Task: find which of 12 crystals that contain silicon has a Debye temperature of 318 K within 10 K, calculating the Debye temperature with PET-OMat-S in UPET for one candidate at a time.

The mean atomic mass, already known, is listed for each candidate:

```
candidate          mean atomic mass (u)
HfTaCo4Si4 (Cmmm)                  70.8
Li18Ga5Si3 (P3m1)                  21.5
W3Si4Ge2 (Cm)                      89.9
Ti6CrSiC4 (P-6m2)                  34.6
CoPtSiGe (P2_1)                    88.7
NbSi2 (I4/mmm)                     49.7
NiRuSi2 (P2_1)                     54.0
ZrNiSi4 (R-3m)                     43.7
Hf2TiSiO8 (I-4m2)                  46.7
Si8Ge3C5 (Cm)                      31.4
Ta2SiGe (Pmc2_1)                  115.7
Ni2Pd2SiGe3 (Pm)                   72.0
```

Among crystals that contain silicon, a higher mean atomic mass has mostly gone with a lower Debye temperature in earlier results, and the choice follows this.

First: Hf2TiSiO8, giving 500 K.

Too high. Next is CoPtSiGe, whose mean atomic mass is higher (88.7 u). Result: 296 K.

Too low. Next is Ni2Pd2SiGe3, whose mean atomic mass is lower (72.0 u). Result: 323 K.

So this crystal is the one sought.